Which of the films that contain oxygen has the electron affinity we want

The task is to find, among 12 films that contain oxygen, a crystal with an electron affinity of 4.602 eV, to within 0.100 eV, calculating one candidate at a time with RPBE in SIESTA 5.4.2. Here is the band gap for each candidate, taken from earlier calculations:

```
candidate        crystal structure                    film  band gap (eV)
ZrHfO4(001)                      –   8 Å, O at the surface            3.4
Zr3Hf3S4O8(001)                  –   8 Å, S at the surface            2.1
TiO2(100)                 P4_2/mnm                   6.9 Å            2.0
SiO2(100)                   rutile                   4.2 Å            4.5
GeO2(0001)                  P3_221                   5.8 Å            1.8
SnO2(001)                        –  8 Å, Sn at the surface            0.4
Si2Sn3O10(001)                   –  8 Å, Si at the surface            0.3
SiGeO4(110)                 I4_1md                   4.3 Å            2.8
In2O3(10-11)                  R-3c                   4.6 Å            1.0
Hf2Sn3O10(001)                   –  8 Å, Hf at the surface            1.2
Ta2O5(010)                    Cmmm                   6.6 Å            1.8
ZrSiO4(110)               I4_1/amd                   9.4 Å            4.0
```

Among earlier results for films that contain oxygen, those with a larger band gap mostly have a smaller electron affinity, so that is what guides the choice here.

Our first pick is Ta2O5(010). It comes out at 3.507 eV. The value is too low. The next choice is therefore In2O3(10-11), which has a smaller band gap of 1.0 eV, and its result is 4.664 eV. In2O3(10-11) comes out at 4.664 eV, which meets the target, and the search ends after two runs.